The question addressed here is at which strain along [010] under uniaxial stress the volume per atom of HfTiCN (Cm) comes to 10.85 Å³, allowing a deviation of 0.01 Å³. Calculations with PBEsol, run in VASP, are used to answer it. Calculations in this data set can be run only at -1.5, -0.75, 0, +0.75 and +1.5 %, and no intermediate settings are available.

Starting at 0 %, the value obtained is 10.75 Å³. The value so far was too low, and since stretching a crystal usually gives it more volume, the search moved to +1.5 %, which gave 10.85 Å³. This meets the target of 10.85 Å³ within the tolerance, and the search stopped after two runs in total.